**Choosing the strain along [110] under uniaxial stress that gives Ca2GeO4 (I4/mmm) a target band gap**

At which strain along [110] under uniaxial stress does Ca2GeO4 (I4/mmm) reach a band gap of 10.61 eV, within 0.01 eV? This is answered with LC-ωPBE calculations in VASP 6.6.1. The crystal structures had been relaxed beforehand with a different method, HSE06. Only the settings 0, +0.5, +1 and +1.5 % are available for calculation.

Starting at 0 %, the result is 10.68 eV.

A value that is too high at the end of the range leaves only one direction open. This was the case for the first run. The next run used +0.5 %. The calculation gave 10.64 eV.

Drawing a straight line through the last two runs gives about +0.88 %. At +1 %, the nearest available setting, the result is 10.60 eV.

This is within the tolerance. The search is complete.